The task is to find the pressure at which BP (wurtzite) has an elastic constant C33 of 492.3 GPa, to within 3.0 GPa. The calculations use PBEsol in Quantum ESPRESSO. The calculations can be set up for the following settings and no others: 0, 2, 4 and 8 GPa.

The first run, at 0 GPa, gives 464.6 GPa. The first result, taken at an end of the range, was too low. This leaves only one direction open. Running with 4 GPa gives 493.1 GPa. The value is close enough to the target, so the search ends after two runs.